Our task concerns GaCu6Sn (P-6m2). We look for the share of Cu replaced by Ag at which its density is 9.87 g/cm³, within 0.04 g/cm³. The calculations use PBEsol and run in the unnamed plane-wave code. Keep in mind that only a few settings are available. They are 0, 33.3, 66.7, 83.3 and 100 %.

At 66.7 %, the first calculation yields 9.74 g/cm³. The result is below the target. We do not yet know the direction to move. We try 0 % and get 9.13 g/cm³. Let us use a straight line through the last two results. It suggests about 81 %. The closest setting we can run is 83.3 %. The result there is 9.87 g/cm³. The target is reached at 83.3 %. The calculated value there is 9.87 g/cm³. We used three runs in total.